At which pressure does the minimum direct gap of NaCoO2 (R-3m) reach 0.944 eV, within 0.005 eV? Calculations with PBE in Quantum ESPRESSO 7.5 answer this. All structures used here had first been relaxed with PBEsol. Calculations can be done at 0, 2.5, 5, 7.5 and 10 GPa and at no other setting.

Starting at 0 GPa, the result is 0.923 eV. A value that is too low at the outermost setting leaves a single direction open. The search therefore continues with 5 GPa and obtains 0.967 eV. A straight line through the last two runs reaches the target at about 2.4 GPa. The nearest setting available is 2.5 GPa, which gives 0.944 eV. This agrees with 0.944 eV to within the tolerance, and the search is complete.